Target: a surface energy of 0.41 J/m², within 0.05 J/m². The candidates are 12 films with (11-20) faces. We run PET-OMat-S calculations in UPET, one crystal after another.

Earlier calculations cover the mean nearest-neighbour distance of each candidate. The values are collected in this table.

```
candidate          crystal structure   film  mean nearest-neighbour distance (Å)
Al2GaCu2(11-20)                 P3m1  8.2 Å                                2.490
MgGeN2(11-20)                    R3m  4.8 Å                                1.853
ZnSiCS(11-20)                    R3m  9.9 Å                                1.989
TaNb2N3(11-20)                 P-6m2  7.3 Å                                2.139
ScTlS2(11-20)               P6_3/mmc  5.6 Å                                2.610
CuAuSn2(11-20)                 P-3m1  6.5 Å                                2.680
CrTe(11-20)                NiAs type  4.1 Å                                2.734
CdPbTe2(11-20)                  R-3m  9.0 Å                                2.888
GaIn2As2P(11-20)                P3m1  8.4 Å                                2.522
AlGaInN3(11-20)                 P3m1  4.9 Å                                1.901
CaAl2InAs(11-20)                P3m1  8.8 Å                                2.724
Al3Ga2AsP4(11-20)                R3m  5.9 Å                                2.366
```

Earlier results for films with (11-20) faces show a trend. Those with a larger mean nearest-neighbour distance mostly have a lower surface energy. We use this to guide the choice.

The search begins with CdPbTe2(11-20), which gives 0.11 J/m². Since the value is too low, we look for a smaller mean nearest-neighbour distance. CrTe(11-20) has 2.734 Å. It gives 0.21 J/m². A straight line through the last two points hits the target near a mean nearest-neighbour distance of 2.426 Å. The best remaining match is Al3Ga2AsP4(11-20), at 2.366 Å. Its result is 0.82 J/m². From a linear estimate, the target sits at a mean nearest-neighbour distance of about 2.613 Å. ScTlS2(11-20) (2.610 Å) is the closest candidate left. We get 0.54 J/m². Drawing a straight line through the last two results gives a mean nearest-neighbour distance of about 2.723 Å. We pick CaAl2InAs(11-20), whose mean nearest-neighbour distance of 2.724 Å is closest. It gives 0.39 J/m². The result is close enough to the target. So this crystal is the one we wanted.